Our aim is a density of 6.32 g/cm³ for NiCuSe2 (P3m1), within 0.01 g/cm³, by choosing the biaxial strain in the (0001) plane. We find the right setting through PBEsol calculations done with VASP. Calculations can be run only at the settings -2, -1, 0, +1 and +2 %.

Our starting point is −2 %. There the result is 6.62 g/cm³. The result is too high. Physics helps with the next choice here: stretching a crystal usually lowers its density. Following this, we move to 0 %, which gives 6.47 g/cm³. A straight line through the last two runs reaches the target at about +2.0 %. The nearest setting available is +2 %, which gives 6.32 g/cm³. This is within the tolerance, so the search ends here.